The pressure giving V3Si (Pm-3n) a maximum zone-centre phonon frequency without LO shift of 352.47 cm⁻¹ (within 2.00 cm⁻¹) is sought. Each run uses PET-OMat-S in UPET. Runs are available only at 0, 4, 8 and 12 GPa.

Start at 0 GPa. Result: 337.37 cm⁻¹. Result of the first run is below the target. That run already sat at the limit of the range, so the search can only move one way. 8 GPa gives 367.41 cm⁻¹.

From a linear fit to the last two runs, target near 4.0 GPa. Closest setting 4 GPa gives 352.92 cm⁻¹. That meets the tolerance. No further runs needed.